The target is a band gap of 1.13 eV ± 0.02 eV for AlSb (wurtzite). The required thickness of a film with (10-10) faces is found from AM05 runs in SIESTA. The underlying crystal structures were obtained by relaxation with PBEsol. Calculations are available only at 3.8, 7.5, 11.3 and 15 Å.

A first calculation at 3.8 Å yields 1.93 eV. An end setting was tried first, and its result exceeded the target. Settings on one side are left, so 7.5 Å is run next, yielding 1.12 eV. This is within tolerance, and the search ends.